Among 10 crystals of space group I2_12_12_1, we are looking for a band gap of 0.75 eV, within 0.05 eV, calculating one candidate after another with LDA in SIESTA. Below is the mean atomic mass for every candidate, known before the search starts.

| candidate | mean atomic mass (u) |
|---|---|
| CdSiSbAs | 84.29 |
| ZnPbSbAs | 117.32 |
| CdSiAsP | 61.60 |
| InAg5AuSn | 121.23 |
| InAgPBr | 83.39 |
| ZnSnSbAs | 95.19 |
| ZnPbAsP | 94.62 |
| MgSiAsP | 39.57 |
| InAgTeSe | 107.32 |
| InCuPI | 84.06 |

Previous calculations on crystals of space group I2_12_12_1 show a pattern: where the mean atomic mass is higher, the band gap is mostly smaller. This steers our choice. Our first calculation, for CdSiSbAs, gives 0.16 eV. That is too low, so we moved to a crystal with a lower mean atomic mass: CdSiAsP, at 61.60 u. It gives 1.18 eV. Too high. Going to a higher mean atomic mass, we tried InAgPBr (83.39 u) and got 0.44 eV. After three runs, we have not found the crystal we were looking for. The results and the search rule point to a mean atomic mass between 61.60 u and 83.39 u, aiming at 0.75 eV, yet no candidate left to try has a value there. Of everything computed, InAgPBr came closest with 0.44 eV.